# Identifying a crystal with the required Young's modulus from among crystals of space group Fm-3m that contain silicon

This memo sets out a search among 8 crystals of space group Fm-3m that contain silicon for a Young's modulus of 226 GPa within 8 GPa, calculating one candidate at a time with PET-OMat-S in UPET.

For each candidate, the volume per atom from previous calculations is tabulated below.

```
candidate  volume per atom (Å³)
Cr3Si                     11.78
Ca6SiGeN2                 22.31
K2SiF6                    15.65
Tl2SiF6                   17.97
Fe3Si                     10.85
Ta8Si7C                   16.50
Rb2SiF6                   17.69
Cs2SiF6                   20.60
```

Past results for crystals of space group Fm-3m that contain silicon suggest that a larger volume per atom mostly means a lower Young's modulus, and this is used to guide the search.

1. First candidate: Cs2SiF6, giving a Young's modulus of 16 GPa.
2. Next comes Cr3Si, chosen for its smaller volume per atom of 11.78 Å³ because the last result was too low, and it yields 227 GPa.

That matches the target of 226 GPa, so this is the crystal being looked for.